We searched 11 crystals that contain nickel for a transverse speed of sound of 3.765 km/s within 0.050 km/s, calculating one candidate at a time with MACE-MPA-0 in MACE. Earlier calculations give the mean nearest-neighbour distance of each candidate:

\begin{tabular}{lrr}
\hline
candidate & structure & mean nearest-neighbour distance (Å) \\
\hline
CoNiCu2 & Pmm2 & 2.489 \\
Fe2CoNi2 & Imm2 & 2.489 \\
Co2NiRu & Cmmm & 2.557 \\
V6NiSi & Pm-3 & 2.389 \\
FeNi3S8 & R-3 & 2.179 \\
NiRuGe4 & R-3m & 2.503 \\
TiNi2O4 & spinel & 1.924 \\
MnCo2NiB4 & Pm & 1.958 \\
Mn2Fe3Ni3Pt4 & Amm2 & 2.618 \\
Fe2NiPt & Pmmm & 2.543 \\
NiCu3 & Cu3Au type & 2.549 \\
\hline
\end{tabular}

Earlier results for crystals that contain nickel show that those with a larger mean nearest-neighbour distance mostly have a lower transverse speed of sound, which guides the choice.

First up is CoNiCu2: 2.808 km/s. Too low. Next is FeNi3S8, with the smaller mean nearest-neighbour distance of 2.179 Å, giving 3.728 km/s. That matches 3.765 km/s within tolerance, and this crystal is the one looked for, found after two runs.